At what strain along [0001] under uniaxial stress does Al3GaIn2N6 (P31m) reach a density of 5.293 g/cm³, within 0.007 g/cm³? To find out, I run calculations with MACE-MPA-0+D3(BJ) in MACE. Runs are possible only at the following settings: -2.4, -1.2, 0, +1.2 and +2.4 %.

I start at 0 %, which gives 5.260 g/cm³.

The value so far is too low. Since stretching a crystal usually lowers its density, the next run moves to -1.2 %, which gives 5.295 g/cm³.

With this result inside the tolerance, the search is complete after two runs.

By interpolation, the value would be exactly 5.293 g/cm³ near -1.13 %.